For Zn2CdO3 (Cmc2_1), runs with PBE in VASP were used to locate the biaxial strain in the (001) plane that gives a density of 5.784 g/cm³ ± 0.010 g/cm³. The search is restricted to the computed settings, namely -2, -1, 0, +1 and +2 %.

Starting at 0 %, the value obtained is 5.843 g/cm³. As stretching a crystal usually lowers its density, and the value obtained so far was too high, the search continued with +2 %. The result was 5.739 g/cm³. On a straight line through the last two results, the target lies at approximately +1.1 %. At +1 %, the closest available setting, the value is 5.788 g/cm³. This meets the target: at +1 %, the value is 5.788 g/cm³.